### Finding a wanted ionisation energy among films with (11-20) faces

Which of 10 films with (11-20) faces has an ionisation energy of 7.179 eV, within 0.200 eV? To answer this, the ionisation energy is computed with HSE06, using Quantum ESPRESSO, for one candidate at a time. The crystal structures were relaxed beforehand with a different method, PBEsol.

Earlier calculations give the band gap of each candidate, as listed in the following table.

```
candidate          crystal structure                    film  band gap (eV)
Li2BrCl(11-20)                     –  8 Å, Cl at the surface          6.435
Al2PN(11-20)                     R3m                   6.9 Å          2.227
LiBr(11-20)                        –  8 Å, Br at the surface          6.156
CsRbH2(11-20)                   R-3m                  10.7 Å          2.836
LiAg2BrCl2(11-20)               P3m1                   5.8 Å          3.225
Sr2PH(11-20)                    P3m1                   6.6 Å          1.587
Li2IBr(11-20)                      –   8 Å, I at the surface          5.679
Y2ScAlN4(11-20)                    –  8 Å, Al at the surface          2.320
YScN2(11-20)                       –  8 Å, Sc at the surface          1.901
Li2BrF(11-20)                      –   8 Å, F at the surface          5.929
```

For films with (11-20) faces, earlier results show a general trend: where the band gap is larger, the ionisation energy is mostly higher. This trend guides the choice.

The calculation for CsRbH2(11-20), the first candidate, gives 3.562 eV. This is too low, so the next candidate should have a larger band gap: Li2BrCl(11-20), with 6.435 eV. It gives 8.037 eV. A linear estimate from the last two results suggests a band gap of roughly 5.745 eV. The closest remaining candidate is Li2IBr(11-20) (5.679 eV), which yields 7.635 eV. This is too high, so the next candidate should have a smaller band gap: LiAg2BrCl2(11-20), with 3.225 eV. It gives 7.204 eV. Since this result is within the tolerance of the target value, the search among the candidates is complete.